## Searching films with (11-20) faces for a target electron affinity

This part of the data set looks for a crystal among 10 films with (11-20) faces whose electron affinity is 1.198 eV, to within 0.090 eV. Candidates are calculated one after the other with PBEsol in VASP 6.6.1.

The table below shows the band gap of every candidate, as known from earlier calculations.

| candidate | crystal structure | film | band gap (eV) |
|---|---|---|---|
| MgSnSb2(11-20) | R3m | 4.6 Å | 0.84 |
| Na5BrCl4(11-20) | R-3m | 6.0 Å | 3.81 |
| MgCd4Te2Se3(11-20) | R3m | 6.6 Å | 1.62 |
| Mg2AsCl(11-20) | R3m | 10.9 Å | 0.73 |
| B3PN2(11-20) | P3m1 | 6.9 Å | 0.18 |
| NaAgBrCl(11-20) | R3m | 4.1 Å | 2.70 |
| BaHfS3(11-20) | P3m1 | 8.9 Å | 1.75 |
| SrCaF4(11-20) | R-3m | 4.0 Å | 5.98 |
| Si2Sn(11-20) | P3m1 | 6.2 Å, H-capped | 1.38 |
| AlGaSbAs(11-20) | P3m1 | 4.2 Å | 1.58 |

Earlier results for films with (11-20) faces show that those with a larger band gap mostly have a smaller electron affinity, and this guided the choice of candidates.

Calculating Mg2AsCl(11-20) first yields an electron affinity of 3.808 eV.

Since the value lies above the target, the search moves to a larger band gap and takes Na5BrCl4(11-20) (3.81 eV), which yields 2.056 eV.

According to a linear estimate based on the last two results, a band gap of about 5.32 eV should meet the target. Of the remaining candidates, SrCaF4(11-20) lies closest at 5.98 eV, and the calculation returns 1.155 eV.

This crystal is therefore the one the search was looking for, found after three runs.